## Finding the strain along [010] under uniaxial stress that gives Cd4TeSe2S (Pm) a chosen band gap

For Cd4TeSe2S (Pm), we look for the strain along [010] under uniaxial stress at which the band gap comes to 0.17 eV, within 0.01 eV. Each run is a calculation with PBE in VASP. Calculations are available only at the following settings: -1.5, -0.75, 0, +0.75 and +1.5 %.

The search begins at 0 %, where the result is 0.24 eV. The result is too high, but one run says nothing about the direction. A second run at +0.75 % gives 0.27 eV. A straight line through the last two runs reaches the target at about −1.75 %. The nearest available setting is −1.5 %, which gives 0.17 eV. This lies close enough to the target, and we stop here.